Target volume per atom for Al10Co2Cu2Ir (P4mm): a search over biaxial strain in the (001) plane

The question addressed is which biaxial strain in the (001) plane gives Al10Co2Cu2Ir (P4mm) a volume per atom of 16.00 Å³ to within 0.03 Å³. The answer comes from a series of PBEsol calculations in Quantum ESPRESSO 7.5. No runs can be made between the listed settings, which are 0, +1, +2 and +3 %.

The first run, at 0 %, gives 15.56 Å³. It is known that stretching a crystal usually gives it more volume. With the value so far too low, the workflow continues on the side this indicates and calculates +2 %, which yields 16.02 Å³. Since the result falls inside the tolerance, the search is complete after two runs. The runs, when interpolated, put the setting for exactly 16.00 Å³ at roughly +1.91 %.